# Finding the pressure that gives Ba2SnPbO6 (P4/mmm) the wanted lattice parameter a

For Ba2SnPbO6 (P4/mmm), I want to know at which pressure the lattice parameter a equals 4.20 Å to within 0.01 Å. I run VASP with PBE+D3 at a series of settings to find out. I have set up calculations at 0, 2.5, 5 and 10 GPa only. Settings between these values are not possible.

My first calculation was at 0 GPa. The result is 4.26 Å. The value so far was too high. Since pressure usually shortens the lattice parameters, I moved to 2.5 GPa, on the side this points to, and obtained 4.23 Å.

Fitting a line to the last two runs puts the target at about 5.0 GPa, so I went to 5 GPa as the nearest setting. It gives 4.21 Å. That is close enough to the target of 4.20 Å, and the search ends here.